# Finding a target volume per atom among crystals that contain lead

Target: a volume per atom of 21.731 Å³, within 0.500 Å³. Candidates: 11 crystals that contain lead. Method: SevenNet-0 in SevenNet, one calculation at a time. For each candidate the mean atomic mass is available in advance:

```json
[
  {"candidate": "BaHf2PbO6 (Amm2)", "mean atomic mass (u)": 80},
  {"candidate": "PbZrO3 (P4mm)", "mean atomic mass (u)": 69},
  {"candidate": "Sn2Pb3Se3S2 (R-3m)", "mean atomic mass (u)": 116},
  {"candidate": "La4Sn3PbO4 (I4mm)", "mean atomic mass (u)": 99},
  {"candidate": "SrZrSnPbO6 (P4/mmm)", "mean atomic mass (u)": 60},
  {"candidate": "MnAgPtPb (P-42m)", "mean atomic mass (u)": 141},
  {"candidate": "LaCeCd3Pb3 (P-4m2)", "mean atomic mass (u)": 155},
  {"candidate": "Ba4Sn3PbO12 (Im-3m)", "mean atomic mass (u)": 65},
  {"candidate": "SrZr2PbO6 (P4/mmm)", "mean atomic mass (u)": 57},
  {"candidate": "Ba3PbO4 (Amm2)", "mean atomic mass (u)": 85},
  {"candidate": "Ba2TiPbO6 (Amm2)", "mean atomic mass (u)": 63}
]
```

Among crystals that contain lead, earlier results link the two properties. When the mean atomic mass is higher, the volume per atom is mostly larger. The choice follows this.

SrZr2PbO6 is calculated first. It gives 14.822 Å³. Since the result is too low, the next candidate has a higher mean atomic mass. This is La4Sn3PbO4, with 99 u. Its result: 23.990 Å³. From the last two results, a straight line gives a mean atomic mass of about 89 u. The candidate Ba3PbO4, at 85 u, is nearest. It gives 21.547 Å³. This crystal matches the target 21.731 Å³. The search stops after three runs.